Setting the strain along [010] under uniaxial stress for a target density in TiAlW (Fmm2)

At which strain along [010] under uniaxial stress does the density of TiAlW (Fmm2) reach 8.823 g/cm³, to within 0.005 g/cm³? Calculations with PW91 in SIESTA 5.4.2 answer the question. The available runs cover -2.4, -1.6, -0.8 and 0 % and nothing in between.

A first run at -1.6 % returns 8.893 g/cm³. So far the result is too high, and stretching a crystal usually lowers its density. That points the search toward 0 %, where the value becomes 8.826 g/cm³. With the target reached within the tolerance, no further runs are needed. In total the search took two runs.